## Finding a crystal with a target change in volume per atom among point defects in crystals that contain sulfur

Out of 12 point defects in crystals that contain sulfur, which has a change in volume per atom of -1.187 %, within 0.100 %? I computed candidates one after another with rVV10 in the unnamed code. Earlier calculations give the distance to the site's neighbours of each candidate:

| candidate | crystal structure | defect | mean distance to neighbours (Å) |
|---|---|---|---|
| Ge2SeS | Pm | 12.5% As | 2.5828 |
| In2SeS | R3m | As-doped, cell of 32 atoms | 2.6361 |
| WMoSn2S8 | Pmm2 | Al-doped, cell of 24 atoms | 2.5505 |
| W2Se3S | P3m1 | N-doped, cell of 24 atoms | 2.0304 |
| NbS2 | P6_3/mmc | Se-doped, cell of 24 atoms | 2.6554 |
| TiSnSeS3 | P3m1 | Zr-doped, cell of 36 atoms | 2.6475 |
| WMoTe2S2 | P-6m2 | Br-doped, −1.6% biaxial strain in the (0001) plane, cell of 24 atoms | 2.7053 |
| GaTlSeS | P-6m2 | Pb-doped, cell of 32 atoms | 3.0175 |
| Mo4Te5S3 | Cm | Cl-doped, cell of 24 atoms | 2.5657 |
| ZrS2 | CdI2 type | Ge-doped, cell of 27 atoms | 2.8692 |
| Co3Cu3Se2S4 | P3m1 | 16.7% Cl | 2.3030 |
| Zr3PtTe4S4 | Pm | Br-doped, cell of 24 atoms | 3.0112 |

Earlier results for point defects in crystals that contain sulfur show that a larger distance to the site's neighbours mostly goes with a larger change in volume per atom, which guides the choice here. Cl-doped Mo4Te5S3 goes first and gives a change in volume per atom of 0.505 %. Above the target. A smaller distance to the site's neighbours is tried with Co3Cu3Se2S4 with 16.7% Cl (2.3030 Å), which gives 1.012 %. Co3Cu3Se2S4 with 16.7% Cl breaks the rule of thumb and moves away from the target. The distance to the site's neighbours isn't everything. Since the value is too high, the next candidate is N-doped W2Se3S, whose distance to the site's neighbours is smaller (2.0304 Å). Result: -1.137 %. So this one matches -1.187 %, and the search ends here.